## Dependence of the density of V6SnSb (Pm-3) on biaxial strain in the (110) plane

The aim is to find the biaxial strain in the (110) plane for which V6SnSb (Pm-3) has a density of 7.62 g/cm³, to within 0.01 g/cm³. Calculations with PET-OMat-S, carried out in UPET, serve this purpose. Only the settings -2, -1, 0, +1 and +2 % are accessible to calculation.

At 0 %, the first run produces a value of 7.48 g/cm³. The result so far is too low. The relation that stretching a crystal usually lowers its density determines the side on which the search continues, and the calculation at -1 % yields 7.55 g/cm³. A straight line fitted to the last two values meets the target at approximately -2.0 %. The run at -2 %, the setting closest to this estimate, returns 7.62 g/cm³. The result is therefore close enough to the target of 7.62 g/cm³, and the search ends after three runs.